Which share of P replaced by As gives ZnSiP2 (I-42d) the wanted lattice parameter a

Calculations with HSE06 in VASP serve to determine the share of P replaced by As at which ZnSiP2 (I-42d) reaches a lattice parameter a of 5.567 Å, within 0.010 Å. The accessible settings are limited to 0, 25, 50, 75 and 100 %, and no intermediate values can be run.

The search starts at 0 %, which gives 5.397 Å. Because the opening run used the extreme setting and fell short of the target, the remaining options all lie on one side of it. Next in line is 25 %, with a result of 5.452 Å. Drawing a straight line through the last two results points to about 77 %. At 75 %, the nearest setting available, the result is 5.565 Å. That result lies within the tolerance, so the search stops here after three runs.